### Screening of crystals that contain cadmium by formation energy

The task is to find a crystal with a formation energy of -0.6977 eV/atom, within 0.0500 eV/atom, among 11 crystals that contain cadmium. Calculations run one by one with SevenNet-0 in SevenNet.

Each candidate's mean atomic mass is known in advance:

| candidate | mean atomic mass (u) |
|---|---|
| ZnCd6Hg3Te8Se2 (C2) | 126.0 |
| MgZnCd3O5 (Cm) | 50.7 |
| MgZn2CdS4 (P3m1) | 49.5 |
| MgCdO2 (P4/mmm) | 42.2 |
| YCd3 (Fm-3m) | 106.5 |
| CdCo2Si (P4/mmm) | 64.6 |
| ScCd3 (P6_3/mmc) | 95.5 |
| SrCdCuPd (F-43m) | 92.5 |
| CdSO4 (Pmn2_1) | 34.7 |
| Zn5CdSe3S3 (Cm) | 64.4 |
| Cd2AsCl (P3m1) | 83.8 |

Guide for this search: among crystals that contain cadmium, those with a higher mean atomic mass mostly have a higher formation energy. This comes from earlier results. First: MgZnCd3O5. Result: -1.4262 eV/atom. That is too low. Next comes a crystal with a higher mean atomic mass: SrCdCuPd, at 92.5 u. It gives -0.2356 eV/atom. Drawing a straight line through the last two results gives a mean atomic mass of about 76.3 u. Cd2AsCl, at 83.8 u, is the nearest candidate left. Its result is -0.4461 eV/atom. Linear estimate from the last two results: mean atomic mass of about 73.4 u. Nearest remaining candidate: CdCo2Si, 64.6 u. Result: -0.2256 eV/atom. The result for CdCo2Si moved away from the target, against the rule of thumb. The mean atomic mass is not all that counts. The search goes on. Being too high, the result calls for a lower mean atomic mass. Zn5CdSe3S3, with 64.4 u, gives -0.7287 eV/atom. This is the crystal the search was for. The search ends.